W (bcc): setting the density through the choice of share of W replaced by Ta

The aim was a density of 19.21 g/cm³ for W (bcc), to within 0.10 g/cm³, by adjusting the share of W replaced by Ta. The calculations used PBEsol in Quantum ESPRESSO. Runs are possible at 0, 12.5, 50, 87.5 and 100 % and at no other settings.

At 50 %, the calculation gives 18.37 g/cm³.

Because the result is too low and the trend is not yet known, I ran a second calculation at 100 %. The result was 17.03 g/cm³.

A straight line through the last two runs reaches the target at about 19 %. The nearest available setting is 12.5 %, which gave 19.21 g/cm³.

With the result inside the tolerance, the search stops at this point.

For reference, the table below lists all runs described above, in the order in which they were made.

```json
[
  {"share replaced (%)": 50, "density (g/cm³)": 18.37},
  {"share replaced (%)": 100, "density (g/cm³)": 17.03},
  {"share replaced (%)": 12.5, "density (g/cm³)": 19.21}
]
```